Using PBE+D3 in SIESTA, the energy above the bulk was computed candidate by candidate to find, among 8 sheets that contain sulfur, one at 0.305 J/m² within 0.008 J/m². For each candidate, the layer spacing had been obtained in earlier calculations. These values are shown below.

\begin{tabular}{lrr}
\hline
candidate & form & layer spacing (Å) \\
\hline
SiS2 & 2 layers & 6.12 \\
Sb4SeS5 & 2 layers & 9.32 \\
LaBiS2O & 2 layers & 14.02 \\
Sb2S3 & 3 layers & 9.11 \\
Ga2In2Se3S & 2 layers & 8.21 \\
Sn4Se3S5 & 2 layers & 5.97 \\
GaS & 2 layers & 7.78 \\
Sb2TeSeS & 2 layers & 9.58 \\
\hline
\end{tabular}

Among sheets that contain sulfur, a larger layer spacing had mostly gone with a higher energy above the bulk in earlier results, and this was used to select the next candidate.

The calculation for Sb2S3, the first candidate, yielded 0.388 J/m².

As the result was too high, GaS followed, with a smaller layer spacing of 7.78 Å. It gave 0.344 J/m².

A straight line through the last two results placed the target at a layer spacing of about 6.60 Å. Of the remaining candidates, SiS2 came closest, with 6.12 Å, and gave 0.303 J/m².

This crystal was therefore identified as the one sought, and the search ended after three runs.